For CdBr2 (R-3m) we ask which pressure gives a volume per atom of 27.9 Å³ within 0.2 Å³. The answer comes from a series of PBE+D3(BJ) calculations carried out in VASP. Keep in mind that runs are possible only at 0, 1, 2 and 4 GPa.

The first run, at 0 GPa, gives 29.0 Å³. The current value is too high, and since pressure lowers the volume per atom, we choose 1 GPa for the next run. It yields 27.8 Å³. With this, we are within the tolerance of the target, and no further runs are needed.